## Ni3Pd3Si2Ge (P-6): adjusting pressure to obtain a required density

The density of Ni3Pd3Si2Ge (P-6) is to be brought to 9.33 g/cm³, within 0.03 g/cm³, by adjusting the pressure. All runs use PBEsol in Quantum ESPRESSO. Calculations are available only at the following settings: 0, 4, 8, 12 and 16 GPa.

The first run, at 0 GPa, gives 9.14 g/cm³. At this stage the result is too low. It is known that pressure raises the density. The search therefore moves to 4 GPa, where the value is 9.31 g/cm³. With this result inside the tolerance, the search stops.